**Search for a target volume per atom among crystals of three elements**

The question is which of 9 crystals of three elements has a volume per atom within 0.50 Å³ of 11.01 Å³. MACE-MPA-0 calculations in MACE are done for one candidate at a time.

The table lists the mean atomic mass of the candidates, which is already available.

| candidate | structure | mean atomic mass (u) |
|---|---|---|
| Cd2ReC2 | Imm2 | 87.01 |
| GaAuS2 | P3m1 | 82.70 |
| InAuO | Cmme | 109.26 |
| GeSn3O8 | P2 | 46.40 |
| TiWSi2 | Imm2 | 71.97 |
| GaInP2 | P3m1 | 61.62 |
| HfNb3O8 | R-3m | 48.77 |
| AlB2P3 | Cmc2_1 | 23.59 |
| TaNb2N3 | P-3m1 | 68.13 |

Earlier results for crystals of three elements show that those with a higher mean atomic mass mostly have a larger volume per atom. This was used to guide the choice.

Starting with Cd2ReC2, the calculated volume per atom is 18.62 Å³. The value exceeds the target. Next is HfNb3O8, whose mean atomic mass is lower, at 48.77 u. The result is 10.76 Å³. Since the result agrees with 11.01 Å³, this crystal is the one that was looked for.